Which of 16 crystals with the cubic perovskite structure that contain fluorine has a density of 5.9 g/cm³, within 0.1 g/cm³? We calculate the density with SevenNet-0 in SevenNet 0.13.0, one candidate at a time. Each candidate comes with a known mean atomic mass, as listed below:

| candidate | mean atomic mass (u) |
|---|---|
| RbCuF3 | 41.2 |
| NaNiF3 | 27.7 |
| KFeF3 | 30.4 |
| CsTlF3 | 78.9 |
| CsPbF3 | 79.4 |
| CsNiF3 | 49.7 |
| CsCaF3 | 46.0 |
| LiCdF3 | 35.3 |
| NaMgF3 | 20.9 |
| BaCuF3 | 51.6 |
| BaAgF3 | 60.4 |
| NaAgF3 | 37.6 |
| CsSnF3 | 61.7 |
| KAgF3 | 40.8 |
| KNiF3 | 31.0 |
| RbMgF3 | 33.4 |

Earlier results for crystals with the cubic perovskite structure that contain fluorine guide the search. In these crystals, the density is mostly higher when the mean atomic mass is higher.

The search starts with CsNiF3, whose density comes out as 5.4 g/cm³. This is too low, so the next candidate has a higher mean atomic mass: BaAgF3, with 60.4 u. It gives 5.3 g/cm³. BaAgF3 does not follow the rule of thumb: its result lies further from the target, so more than the mean atomic mass matters. A higher mean atomic mass should raise the value, so we try CsTlF3 (78.9 u) and find 5.9 g/cm³. That matches the target of 5.9 g/cm³, and the search stops after three runs.